# Which of the crystals of three elements has the band gap we want?

Calculations with HSEsol in the unnamed code are made one candidate at a time, to find which of 11 crystals of three elements has a band gap of 1.7 eV, within 0.1 eV. Structural relaxation was done beforehand, with r2SCAN. The table below lists the mean atomic mass of each candidate, known beforehand.

```
candidate	structure	mean atomic mass (u)
Yb2SeS	P4/mmm	114
TaRu3Si2	P4/mmm	90
TiFeO3	R-3	30
SrAgAs	P6_3/mmc	90
Li2NiO2	Immm	21
BaPt4Si4	I4/m	114
Pd3Rh5W	Imm2	113
Hg2SeS	I-42d	128
CdSn2O3	C2/m	66
MgCu4P2	P4_2/mnm	49
LaGaO3	R-3c	51
```

Guided by earlier results for crystals of three elements, the search relies on the finding that those with a higher mean atomic mass mostly show a smaller band gap.

1. A calculation for LaGaO3 opens the search and yields 5.4 eV.
2. Since the value is above the target, Hg2SeS follows, its mean atomic mass of 128 u being higher. It returns 0.0 eV.
3. A straight line through the last two results puts the target at a mean atomic mass of about 104 u. Of the candidates left, Pd3Rh5W comes nearest (113 u), and it gives 0.0 eV.
4. Below the target, then. Next in line is TaRu3Si2, chosen for its lower mean atomic mass of 90 u, and it gives 0.0 eV.
5. To bring the value up, a crystal with a lower mean atomic mass is chosen: CdSn2O3, at 66 u. It gives 1.8 eV.

This is the crystal the search was looking for, found after five runs.